The target is a lattice parameter b of 4.31 Å for In5Sb2As3 (Cm), within 0.02 Å. We calculate with MACE-MPA-0 in MACE 0.3.16 to locate the share of In replaced by Ga that gives it. Runs are available at 0, 20, 60, 80 and 100 % and at no other setting.

A first calculation at 20 % gives 4.44 Å. Since the value exceeds the target and one run gives no direction, we add a run at 0 %. It returns 4.50 Å. Drawing a straight line through the last two results places the target near 63 %. We take 60 %, the nearest setting we can use, and obtain 4.31 Å. This is within the tolerance, so the search ends.